### The band gap of films with (11-20) faces that contain tellurium: finding a suitable crystal

In this exercise, the band gap of 17 films with (11-20) faces that contain tellurium is calculated candidate by candidate with PBEsol in the unnamed code, until one is found at 0.40 eV within 0.06 eV. Earlier work has established the mean nearest-neighbour distance of all candidates. The values are as follows.

```
candidate	crystal structure	film	mean nearest-neighbour distance (Å)
ZnInAsTe(11-20)	R3m	4.3 Å	2.4877
Ge3TeSeS(11-20)	P3m1	5.9 Å	2.4780
PbTe(11-20)	NiAs type	6.7 Å	3.1446
GeSn4Te5(11-20)	R-3m	8.8 Å	2.9116
MgZnHgTe3(11-20)	P3m1	11.2 Å	2.6805
SnTeSe(11-20)	P3m1	6.2 Å	2.6900
ScTe(11-20)	NiAs type	6.1 Å	2.8181
ZnTe(11-20)	P6_422	7.1 Å	2.5960
CdHgTeS(11-20)	R3m	4.4 Å	2.5321
Pd2Te3(11-20)	R-3	10.6 Å	2.6441
Zn3Hg2TeS4(11-20)	–	8 Å, Te at the surface	2.3683
ZnHg4Te4Se(11-20)	R3m	4.5 Å	2.6437
ZnHgTeSe(11-20)	P3m1	4.3 Å	2.4809
Cd4TeS3(11-20)	R-3m	7.8 Å	2.5710
ZnCdTe2(11-20)	P3m1	13.3 Å	2.6504
CdHgTeSe(11-20)	R3m	6.7 Å	2.6453
Hg5Te2Se2S(11-20)	R3m	6.6 Å	2.6239
```

Earlier results for films with (11-20) faces that contain tellurium show that those with a larger mean nearest-neighbour distance mostly have a smaller band gap. This guides the choice of the next candidate.

1. The search starts at MgZnHgTe3(11-20), whose calculated band gap is 1.25 eV.
2. The result exceeds the target. We therefore turn to GeSn4Te5(11-20), whose mean nearest-neighbour distance is larger at 2.9116 Å, and obtain 0.37 eV.

The result matches the target of 0.40 eV within the tolerance, so this is the crystal we were looking for.